### Finding a target change in volume per atom among indium-doped crystals

The aim is to find, among 11 indium-doped crystals, one with a change in volume per atom of -1.6 %, to within 0.2 %. Candidates are calculated one after another with r2SCAN, using VASP.

Earlier calculations give the following values of distance to the site's neighbours for the candidates.

| candidate | crystal structure | defect | mean distance to neighbours (Å) |
|---|---|---|---|
| SrTiO3 | cubic perovskite | In-doped, cell of 40 atoms | 2.7719 |
| CaMgFeH6 | F-43m | In-doped, cell of 36 atoms | 1.9042 |
| KAlSiO4 | P31c | In-doped, cell of 42 atoms | 2.0073 |
| Si3Sn2C | P3m1 | In-doped, cell of 24 atoms | 2.6517 |
| SiGe2C3 | Cm | In-doped, cell of 36 atoms | 2.2124 |
| Pb6SeS5 | P2/m | In-doped, cell of 24 atoms | 2.8012 |
| SiGeO4 | Cmmm | In-doped, cell of 24 atoms | 2.0570 |
| Cd5HgS6 | Pm | In-doped, cell of 24 atoms | 2.5200 |
| CdSnSe2 | P4/mmm | In-doped, cell of 32 atoms | 3.0488 |
| Zr2HfTiO8 | I-4 | In-doped, cell of 48 atoms | 2.0568 |
| Mo3Si | Fm-3m | In-doped, cell of 32 atoms | 2.7636 |

Earlier results for indium-doped crystals show that those with a larger distance to the site's neighbours mostly have a smaller change in volume per atom. This guides the choice of the next candidate.

Candidate 1 is In-doped KAlSiO4. The calculation gives 4.5 %. Since the value lies above the target, we take In-doped Pb6SeS5, whose distance to the site's neighbours is larger at 2.8012 Å. Its result is -1.5 %. Since this lies within the tolerance, the search ends with this crystal.